Among 9 crystals that contain hafnium, which has a band gap of 1.396 eV, within 0.100 eV? We calculate the band gap for one candidate after another with PBEsol in FLEUR. The geometries used here come from an earlier relaxation with PBE. Known values of the mean atomic mass for the candidates are as follows.

| candidate | structure | mean atomic mass (u) |
|---|---|---|
| HfZn4SnO8 | P2/m | 49.05 |
| ZrHfN2 | C2/m | 74.43 |
| HfGeO3 | cubic perovskite | 59.82 |
| Zr2HfCN2 | I4/mmm | 66.83 |
| MgHf2ZnO6 | R3 | 54.27 |
| HfMoCN | R3m | 75.11 |
| Hf2SiGeO8 | P-1 | 48.81 |
| HfTiWN3 | P3m1 | 75.37 |
| KLaHf2O6 | Fm-3m | 63.10 |

For crystals that contain hafnium, earlier results indicate that the band gap is mostly smaller where the mean atomic mass is higher. The choice of candidates follows this trend. For MgHf2ZnO6, the first candidate, the calculation gives 3.941 eV. This result is too high. A crystal with a higher mean atomic mass is tried next. That is HfMoCN, with a mean atomic mass of 75.11 u. It gives 0.000 eV. A straight line through the last two results puts the target at a mean atomic mass of about 67.73 u. Of the remaining candidates, Zr2HfCN2 comes nearest (66.83 u). It gives 0.000 eV. The result falls short of the target. We therefore choose HfGeO3, whose mean atomic mass is lower (59.82 u), and obtain 1.400 eV. This is the required crystal. The search took four runs.